Using rev-vdW-DF2 in VASP, we search for the strain along [11-20] under uniaxial stress at which the uniaxial stress of BN (P6_3/mmc) equals 13.515 GPa to within 1.000 GPa. In answering this, we are restricted to the settings at which a run can be made, namely -1.6, -0.8, +0.8 and +1.6 %.

The first run, at +0.8 %, gives 6.590 GPa.

To correct a value that is too low, we use the fact that more stretching needs more tensile stress. It points to +1.6 % as the next setting, for which we find 12.920 GPa.

This meets the target of 13.515 GPa within the tolerance, which brings the search to an end.